# A crystal with a chosen density of states near the Fermi level among crystals of space group P-62m

Aim: find which of 9 crystals of space group P-62m has a density of states near the Fermi level of 0.250 states/eV per atom, within 0.040 states/eV per atom. The density of states near the Fermi level is calculated with AM05 in SIESTA 5.4.2, one candidate at a time. The structures used here come from a relaxation with r2SCAN. That step came first. The table gives the known mean atomic mass of each candidate.

\begin{tabular}{lr}
\hline
candidate & mean atomic mass (u) \\
\hline
ZrReSi & 101.84 \\
ZrMoSi & 71.75 \\
ZrZnSi & 61.56 \\
Pt5Mo & 178.56 \\
ZrWSi & 101.05 \\
ZrRuSi & 73.46 \\
Mg2Ge & 40.41 \\
Pd5Mo & 104.68 \\
Rh5Mo & 101.75 \\
\hline
\end{tabular}

The choice uses a trend seen before in crystals of space group P-62m. Crystals of this kind with a higher mean atomic mass mostly have a higher density of states near the Fermi level.

Start with Rh5Mo. The run gives 1.142 states/eV per atom.

This is too high. The next choice is Mg2Ge, whose mean atomic mass is lower, at 40.41 u. It gives 0.228 states/eV per atom.

It meets the target of 0.250 states/eV per atom within the tolerance. The search stops after two runs.